## Reaching a set density in TiZnO3 (R-3) by adjusting the biaxial strain in the (0001) plane

Which biaxial strain in the (0001) plane brings the density of TiZnO3 (R-3) to 5.14 g/cm³, give or take 0.01 g/cm³? The answer comes from SG4 calculations in VASP. Results are available for -1.2, 0, +1.2 and +2.4 %, and nowhere in between.

First, at 0 %: 5.21 g/cm³. It is known that stretching a crystal usually lowers its density. With the current value too high, the next setting is +2.4 %, and it gives 5.08 g/cm³.

By a linear estimate from the last two runs, the target lies at about +1.3 %. Running at +1.2 %, the nearest available setting, gives 5.14 g/cm³. With the target of 5.14 g/cm³ met within the tolerance, the search ends.